Goal: among 13 crystals of space group P-3m1, one with a density of 15.8 g/cm³, within 0.3 g/cm³. I run PBEsol in VASP 6.6.1 on the candidates one after the other. Known beforehand for all candidates: the mean atomic mass, as follows.

```
candidate   mean atomic mass (u)
Sr2NiPtO6                     53
Rb2ZnCuCl6                    51
Rb2PdC2                       60
AlGa2N3                       35
VMnP2                         42
FeCo                          57
Al2FeCo3                      48
LiAg                          57
PdRh5                        103
Ta3WC2                       125
BaHg2P2                      120
MoS2O9                        25
Y2O3                          45
```

Previous results for crystals of space group P-3m1 link a higher mean atomic mass with a higher density in most cases, and I choose the next candidate with that in mind. For Al2FeCo3, the first candidate, the result is 7.1 g/cm³. Too low. I moved to Ta3WC2, whose mean atomic mass is higher (125 u), and got 15.6 g/cm³. The result for Ta3WC2, 15.6 g/cm³, is close enough to 15.8 g/cm³. That took two runs.